The biaxial strain in the (0001) plane required for a chosen mean nearest-neighbour distance in ZrHf2VSe8 (P-3m1)

We want the biaxial strain in the (0001) plane at which ZrHf2VSe8 (P-3m1) has a mean nearest-neighbour distance of 2.6444 Å, to within 0.0010 Å. The runs use PBE+D3(BJ) in the unnamed code. The available settings are -2, -1, 0, +1 and +2 %. There are no runs at any other setting.

At −1 %, the result is 2.6242 Å.

Current value: too low. The physics says that stretching a crystal usually moves its atoms apart, so the next setting is 0 %, and it yields 2.6310 Å.

On a straight line through the last two results, the target sits at about +2.0 %. At +2 %, the nearest setting, we get 2.6449 Å.

This lies within the tolerance of the target, and the search is done.